Locating the share of Ba replaced by Sr at which BaO (NiAs type) reaches a target volume per atom

This section determines the share of Ba replaced by Sr that gives BaO (NiAs type) a volume per atom of 17.21 Å³, within 0.20 Å³, from rigid-ion Morse calculations in LAMMPS 22 Jul 2025. The available settings are limited to 0, 33.3, 66.7, 83.3 and 100 %.

At 33.3 %, the first calculation yields 19.62 Å³. The result lies above the target, so we probe 0 % to see which way the value moves. This run gives 20.89 Å³. A linear estimate from the last two runs places the target near 96 %. We run the closest available setting, 100 %, and obtain 17.17 Å³. This satisfies the tolerance, and the search concludes.